# A target refractive index among crystals that contain gallium

We seek, among 11 crystals that contain gallium, a crystal whose refractive index equals 2.251 to within 0.010. Each candidate is computed in turn with r2SCAN in the unnamed plane-wave code. The structures used here come from relaxations with PBE. The table below lists the minimum direct gap of each candidate, known from earlier calculations.

| candidate | structure | minimum direct gap (eV) |
|---|---|---|
| Ga2CdS4 | I-4 | 2.57 |
| GaAlN2 | P3m1 | 2.88 |
| ScGa2N3 | P6_3mc | 2.47 |
| Ga2CdSe4 | I-4 | 1.80 |
| YGa5N6 | P3m1 | 1.89 |
| Sc3AlGa2N6 | Cm | 2.86 |
| AlGa2N3 | P6_3mc | 2.77 |
| AlGa5N6 | P3m1 | 2.39 |
| Ga2CdTe4 | I-4 | 1.48 |
| GaAlN2 | Cm | 3.23 |
| ScGa5N6 | P3m1 | 2.27 |

Within crystals that contain gallium, previous results link a larger minimum direct gap mostly to a lower refractive index. The next candidate is chosen with this in mind.

The calculation for AlGa5N6 comes first and returns 2.306.

Next is Ga2CdS4, whose minimum direct gap of 2.57 eV is larger. Its result is 2.320.

The result for Ga2CdS4 moved away from the target, against the rule of thumb, so minimum direct gap is not the only factor. The search continues. A larger minimum direct gap is needed, and AlGa2N3 (2.77 eV) is calculated next, returning 2.251.

Since this agrees with the target of 2.251, the search ends with this crystal.